The task is to find the biaxial strain in its plane that brings the electron affinity of MnBi2Te4 (single layer) to 4.056 eV, within 0.020 eV. Each run is an RPBE calculation in GPAW. Structure relaxation was done separately, with PBE. Only the settings 0, +1, +2 and +3 % are open to us.

The starting point is 0 %. There the value is 3.924 eV. The search starts at the edge of the range of settings. That first value is already too low. So every remaining candidate lies on one side. Next comes +1 %. The result is 4.069 eV.

That result is close enough to the target of 4.056 eV. The search stops here. An interpolation between runs places exactly 4.056 eV at about +0.91 %.